For TaNbC2 (P-6), the lattice parameter a should come to 5.299 Å, within 0.003 Å. Calculations with PBE in GPAW 26.7.0 determine the pressure needed. Calculations are available only at the following settings: 0, 2, 4 and 8 GPa.

The first run, at 8 GPa, gives 5.231 Å. So far the result is too low. It is known that pressure usually shortens the lattice parameters. The search therefore continues with 4 GPa and obtains 5.264 Å. From the last two runs, a linear estimate gives about -0.2 GPa. The closest available setting, 0 GPa, yields 5.299 Å. The result is close enough to the target of 5.299 Å, and the search stops here.